At which biaxial strain in the (0001) plane does the mean nearest-neighbour distance of ZnSe (wurtzite) come to 2.4696 Å, within 0.0020 Å? Calculations with PBE in VASP 6.6.1 answer this. Runs are possible at -2, -1, 0, +1 and +2 % only.

The first run, at +2 %, gives 2.4933 Å. The current value is too high. It is known that stretching a crystal usually moves its atoms apart. This points the search to 0 %, and the run there gives 2.4835 Å. By a linear estimate from the last two runs, the target lies at about -2.8 %. At the nearest setting, -2 %, the result is 2.4557 Å. A straight line through the two latest results meets the target near -1.0 %. The closest available setting is -1 %, which gives 2.4691 Å. With this result inside the tolerance, the search concludes after four runs.